Finding the biaxial strain in the (110) plane at which ZnCdTe2 (P-4m2) reaches the wanted density

The question is at which biaxial strain in the (110) plane the density of ZnCdTe2 (P-4m2) reaches 5.59 g/cm³, within 0.01 g/cm³. I answer it with PET-OMat-S calculations in UPET 0.3.1. Keep in mind that the setup allows -2.4, -1.2, 0 and +1.2 % and nothing else.

I start at 0 % and get 5.48 g/cm³.

So far the value comes out too low. I choose -1.2 % next because stretching a crystal usually lowers its density, and it gives 5.53 g/cm³.

Drawing a straight line through the last two results, I expect the target near -2.6 %. I run the nearest available setting, -2.4 %, and get 5.59 g/cm³.

It falls within the tolerance, which ends the search after three runs.

I put all the runs described so far into the following table, in the order I made them.

| strain (%) | density (g/cm³) |
|---|---|
| 0 | 5.48 |
| -1.2 | 5.53 |
| -2.4 | 5.59 |